For Ta2N (P-31m), we search for the biaxial strain in the (0001) plane that gives a density of 15.91 g/cm³ within 0.03 g/cm³, calculating each setting with r2SCAN in the unnamed code. Keep in mind that calculations are available only at -1.5, -0.75, 0, +0.75 and +1.5 %, so the answer has to be one of these settings.

We start at -0.75 % and obtain 15.80 g/cm³. So far the result is too low. Recall that stretching a crystal usually lowers its density. Following that, we try -1.5 % next and obtain 15.92 g/cm³. This is within the tolerance, so the search stops here. For the record, interpolation between the runs places exactly 15.91 g/cm³ near -1.438 %.